Among 12 films with (100) faces, we seek one with an ionisation energy of 5.906 eV within 0.080 eV. The ionisation energy is calculated for one candidate at a time with LAK in VASP. The crystal structures entering these calculations had been optimized with PBEsol. The following table gives the band gap of the candidates, taken from previous calculations.

\begin{tabular}{lrrr}
\hline
candidate & crystal structure & film & band gap (eV) \\
\hline
Al5Sb3As2(100) & I-4m2 & 8.5 Å & 1.10 \\
ScInO3(100) & C2/m & 11.5 Å & 2.59 \\
KCu3S2(100) & C2/m & 13.2 Å & 0.50 \\
Mg2Ge3O8(100) & – & 10 Å, Mg at the surface & 4.02 \\
ZrHfSe4(100) & I-4m2 & 5.3 Å & 1.28 \\
PbCl2(100) & Pnma & 15.1 Å & 3.35 \\
LiGaO2(100) & Pna2\_1 & 13.5 Å & 2.57 \\
HfWO4(100) & P2\_1 & 9.8 Å & 0.48 \\
BaCaH2Cl2(100) & – & 9 Å, Ca at the surface & 4.49 \\
SiO2(100) & rutile & 12.6 Å & 5.62 \\
NaMgAs(100) & P4/nmm & 10.9 Å & 1.32 \\
MgGe3SnO8(100) & – & 10 Å, Sn at the surface & 4.00 \\
\hline
\end{tabular}

Within films with (100) faces, a larger band gap has mostly been found together with a higher ionisation energy in previous results, and this observation informs which candidate is examined next. The search starts with BaCaH2Cl2(100), which gives 6.316 eV. The value lies above the target. The next candidate, Mg2Ge3O8(100), has a smaller band gap of 4.02 eV and gives 5.934 eV. This crystal is therefore the one sought, and the search ends after two runs.